Finding the biaxial strain in the (100) plane at which ZnCdBr2Cl2 (Cm) has the desired minimum direct gap

Calculations with HSE06@PBE, run in GPAW, are used to find the biaxial strain in the (100) plane that gives ZnCdBr2Cl2 (Cm) a minimum direct gap of 4.312 eV within 0.020 eV. The crystal structures had been relaxed beforehand with a different method, r2SCAN+D3(BJ). Runs can be carried out at the following settings only: 0, +1, +2 and +3 %.

At 0 %, the first calculation yields 4.491 eV.

The first value, obtained at the extreme setting, exceeds the target. Only one side is left open, and the next run, with +2 %, gives 4.325 eV. This meets the target: at +2 %, the value is 4.325 eV. In all, two runs were made.